For MgSiO3 (C2/m), the biaxial strain in the (001) plane is varied until the minimum direct gap comes to 4.52 eV within 0.02 eV, with each run calculated by LDA in CP2K. As input, the calculations used structures previously relaxed with PBEsol. Runs are possible only at the following settings: -1, 0, +1 and +2 %.

The search begins at +1 %, which gives 4.20 eV. Next comes 0 %, because the value is too low and one run alone does not tell which way to go. This gives 4.35 eV. A straight line through the last two runs reaches the target at about -1.1 %. The nearest available setting is -1 %, which gives 4.51 eV. Here the result falls within the tolerance around the target 4.52 eV, and the search ends.